Our question concerns Fe (bcc): for which biaxial strain in the (001) plane is its strain normal to the plane equal to -1.58 %, within a tolerance of 0.30 %? We answer it by calculation, using VASP 6.6.1 with PBE. It should be kept in mind that runs are possible at -3, -1.5, +1.5 and +3 % and at no other settings.

To begin with, we try -1.5 %, and the result is 1.65 %. The current value is too high. From physics we expect the following: a crystal that is stretched in a plane usually gets thinner across it. Following this, we continue with +3 % and obtain -2.80 %. The last two runs define a straight line, which crosses the target at approximately +1.8 %. At the nearest available setting, +1.5 %, we obtain -1.44 %. This is within the tolerance of the target, so the search ends here after three runs.